# Selection among crystals that contain tungsten by formation energy

We sought, among 10 crystals that contain tungsten, one with a formation energy of −0.394 eV/atom, within 0.090 eV/atom. The formation energy was calculated for one candidate at a time, using LDA in GPAW. For every candidate, the mean atomic mass is available beforehand, as listed below.

\begin{tabular}{lrr}
\hline
candidate & structure & mean atomic mass (u) \\
\hline
CoWAs & P4/nmm & 105.9 \\
Nb2WMo & P2/m & 116.4 \\
W2MoSi6 & C222 & 70.2 \\
Re2WO9 & P-3m1 & 58.4 \\
Rb4WSeO6 & P3 & 58.4 \\
WMo & Cmmm & 139.9 \\
TaRuW2 & F-43m & 162.4 \\
Sr3CaZn2W2O12 & P1 & 49.7 \\
W3Mo2 & C2/m & 148.7 \\
TaWSi & Cmcm & 131.0 \\
\hline
\end{tabular}

Among crystals that contain tungsten, a higher mean atomic mass has mostly gone with a higher formation energy in earlier results. The search was guided by this relation. With Sr3CaZn2W2O12 as the first candidate, the formation energy is −2.829 eV/atom. The result falls short of the target. Moving to a higher mean atomic mass, we calculated WMo (139.9 u) and obtained −0.006 eV/atom. Assuming a linear relation between the last two points, the target corresponds to a mean atomic mass of roughly 127.5 u. Among the candidates left, TaWSi is closest at 131.0 u, and it yields 0.037 eV/atom. Moving away from the target, the result of TaWSi shows that the mean atomic mass is not the only relevant factor. We continued with further candidates. With the value above the target, we turned to Nb2WMo, whose mean atomic mass is lower at 116.4 u, giving −0.078 eV/atom. Following the linear estimate of about 76.3 u for the mean atomic mass, the next candidate was W2MoSi6 (70.2 u), which yields −0.427 eV/atom. The search among crystals stopped here, with the sought crystal identified after five runs.